Search over share of Al replaced by In for a target band gap in AlN (rock salt)

At which share of Al replaced by In does the band gap of AlN (rock salt) come to 2.37 eV, within 0.20 eV? The question was answered with LAK calculations carried out in VASP 6.6.1. The calculations start from structures that had already been relaxed with PBEsol. Runs are available at 0, 25, 50, 75 and 100 % and at no other settings, which means the setting in question can only be one of these.

The first run, at 100 %, gives 0.87 eV.

The first run sat at one end of the available settings, and its value came out too low. That left settings on one side only, so the search moved to 50 %, which gave 2.09 eV.

The last step went in the right direction but not far enough, so the next run goes further, to 25 %, and gives 2.89 eV.

The search ended without a setting inside the tolerance. Between the neighbouring settings 25 % and 50 %, the results bracket 2.37 eV, yet both miss it by too much. The closest is 50 % with 2.09 eV, while linear interpolation places the target near 41 %.